The aim is to find the pressure that brings the mean nearest-neighbour distance of NaLiNb2O6 (R3) to 1.9701 Å, with a tolerance of 0.0008 Å. Runs were done with MACE-MPA-0 in MACE. The available settings are limited to 0, 1.5, 3, 4.5 and 6 GPa.

The first run, at 0 GPa, gives 1.9751 Å. The value so far is too high. Since pressure usually brings the atoms closer together, the next run uses 1.5 GPa, which gives 1.9725 Å.

A straight line through the last two runs reaches the target at about 2.9 GPa. The nearest available setting is 3 GPa, which gives 1.9698 Å. The result is close enough to the target of 1.9701 Å, and three runs were needed in total.

Each of the runs discussed above is collected in the table that follows, ordered as they were run.

```
pressure (GPa)  mean nearest-neighbour distance (Å)
0                                            1.9751
1.5                                          1.9725
3                                            1.9698
```